Screening crystals that contain tin for a target elastic constant C33

Goal: find a crystal among 13 crystals that contain tin with an elastic constant C33 of 51.6 GPa ± 10.0 GPa. Each candidate gets its own MACE-MPA-0 run in MACE.

For each candidate, the formation energy from earlier calculations is as follows.

| candidate | formation energy (eV/atom) |
|---|---|
| Cu2ZnSnS4 (I-42m) | -0.46 |
| Hg2Sn2Te3Se (P4/mmm) | -0.20 |
| SrTi2SnO6 (P4/mmm) | -2.82 |
| SnO2 (P4_2/mnm) | -1.82 |
| Ge2Sn (P3m1) | 0.04 |
| Mg4GeSnO8 (P3m1) | -2.32 |
| ZrSiGeSnO8 (I-4) | -2.43 |
| KLaSn2O6 (P4/mmm) | -2.27 |
| Ni3Sn2IN (R3m) | 0.04 |
| Nb3SnPb2O9 (P4/mmm) | -2.04 |
| Ge2SnPb (P-4m2) | 0.14 |
| Ti12In2TlSn (P-6m2) | -0.15 |
| Cu3Pd3Sn2 (P-6m2) | -0.28 |

For crystals that contain tin, previous results show the elastic constant C33 is mostly lower where the formation energy is higher. We use this to pick the next candidate.

Candidate 1 is Cu3Pd3Sn2, with an elastic constant C33 of 192.3 GPa. That's too high, so next is a crystal with a higher formation energy: Ge2SnPb, at 0.14 eV/atom. It gives 48.8 GPa. So this crystal is the one, and no further candidates need checking.